Which of 9 crystals of space group R-3 has an elastic constant C33 of 156.05 GPa, within 7.00 GPa? The elastic constant C33 is calculated with MACE-MPA-0 in MACE 0.3.16, one candidate at a time. For each candidate, the formation energy is already known from previous calculations. The table lists these values.

| candidate | formation energy (eV/atom) |
|---|---|
| La2CoNiSe6 | -1.03 |
| ZnGeSe3 | -0.26 |
| Sc3AlO6 | -3.50 |
| La2TiSnO6 | -2.95 |
| La2CoNiS6 | -1.15 |
| ScAlGa2O6 | -2.63 |
| Co2Te3 | -0.20 |
| TaPb2BiO6 | -1.90 |
| Li16Nb2P8O | -0.83 |

In crystals of space group R-3, as earlier results show, the elastic constant C33 mostly falls as the formation energy rises: a higher formation energy goes with a lower elastic constant C33. This guides the search.

The first candidate is La2CoNiSe6. Its elastic constant C33 comes out as 84.19 GPa. That is too low, so the next candidate has a lower formation energy: TaPb2BiO6, with -1.90 eV/atom. It gives 160.04 GPa. This crystal meets the target, which ends the search after two runs.